The 11 candidates are crystals of space group P-3m1 that contain selenium, and the aim is a heat capacity at 300 K of 25.74 J/(K·mol of atoms) within 0.05 J/(K·mol of atoms). Calculations use PET-OMAD-S in UPET, one candidate per run. Values of mean nearest-neighbour distance from earlier calculations are given for each candidate in the table below.

| candidate | mean nearest-neighbour distance (Å) |
|---|---|
| MgPb2SeS2 | 2.8251 |
| Cd3TeSe2 | 2.8525 |
| Pb3TeSe2 | 3.0840 |
| CdPb2Se3 | 2.9350 |
| CdPb2SeS2 | 2.8593 |
| SnPb2Se3 | 3.0125 |
| KAu3Se2 | 2.6401 |
| SnPb2SeS2 | 2.9333 |
| CsAu3Se2 | 2.6525 |
| La2SeO2 | 2.5415 |
| MgPb2Se3 | 2.8981 |

The choice was guided by earlier results for crystals of space group P-3m1 that contain selenium: where the mean nearest-neighbour distance is larger, the heat capacity at 300 K is mostly higher as well.

La2SeO2 is calculated first. Its heat capacity at 300 K comes out as 23.18 J/(K·mol of atoms). Too low. Next comes Pb3TeSe2, whose mean nearest-neighbour distance is larger (3.0840 Å). Result: 25.94 J/(K·mol of atoms). A straight line through the last two points meets the target at a mean nearest-neighbour distance of about 3.0447 Å. SnPb2Se3 is taken as nearest, at 3.0125 Å, and gives 25.72 J/(K·mol of atoms). This crystal matches the target, so the search is stopped. Total: three runs.